The question addressed here is what thickness of a film with (010) faces gives NiSi (Pmmn) a work function of 4.610 eV, within 0.002 eV. It is answered by a sequence of AM05 calculations in SIESTA. Calculations are available only at the following settings: 4.9, 6.5, 8.2 and 9.8 Å.

At 9.8 Å, the initial calculation yields 4.672 eV.

At the extreme setting used first, the value was too high. This leaves only the settings on one side to be tried. The run at 6.5 Å gives 4.609 eV.

With this result inside the tolerance, the search is complete after two runs.